Searching crystals of space group P3m1 for a given transverse speed of sound

There are 10 candidates, all crystals of space group P3m1. The goal is a transverse speed of sound of 3.28 km/s, with a tolerance of 0.07 km/s. Calculations use PBEsol in the unnamed code, one crystal at a time.

The volume per atom of every candidate is known from earlier calculations. It is listed below.

| candidate | volume per atom (Å³) |
|---|---|
| Al3Sb2As | 26.987 |
| Ti2NbCN2 | 9.906 |
| MgCdSe2 | 27.148 |
| Al3NiPt | 14.739 |
| K2GeSnSb2 | 33.632 |
| GaIn3N4 | 14.453 |
| TiTaSi2C4 | 11.905 |
| TaWSi2C4 | 11.800 |
| TaWN | 12.637 |
| TaMoAsC | 13.327 |

For crystals of space group P3m1, volume per atom and transverse speed of sound tend to move in opposite directions. Earlier results show a larger volume per atom mostly paired with a lower transverse speed of sound. This steers the choice. The first candidate is TaMoAsC. Its transverse speed of sound comes out at 3.52 km/s. The result is too high. Next is Al3NiPt, with a larger volume per atom (14.739 Å³). It gives 3.29 km/s. This crystal meets the target of 3.28 km/s. The search stops.